Determination of the biaxial strain in the (11-20) plane at which Mg3Sb2 (P-3m1) attains a specified volume per atom

A value of the biaxial strain in the (11-20) plane is sought for which Mg3Sb2 (P-3m1) has a volume per atom of 26.03 Å³, within 0.03 Å³. The volume per atom is calculated with r2SCAN using VASP. No settings other than -1, -0.5, 0, +0.5 and +1 % are available for runs.

The search is begun at 0 %, where 26.17 Å³ is found. A value that is too high has been obtained up to this point. Given that stretching a crystal usually gives it more volume, the next run is made at -1 %. The result is 25.85 Å³. On a straight line through the last two results the target lies near -0.44 %. This is approximated by -0.5 %, which gives 26.01 Å³. With this result inside the tolerance, the search is complete after three runs.